**Finding the share of Bi replaced by Y at which Bi2SeO2 (I4/mmm) reaches a target band gap**

At what share of Bi replaced by Y is the band gap of Bi2SeO2 (I4/mmm) 2.18 eV, to within 0.09 eV? We find out with r2SCAN+rVV10 calculations in the unnamed plane-wave code. Runs are possible only at 0, 25, 50, 75 and 100 %.

We start at 50 % and get 1.94 eV.

The value is too low. To learn which way it moves, we run at 75 % as well and obtain 2.19 eV. With this result inside the tolerance, the search ends. It takes two runs in all.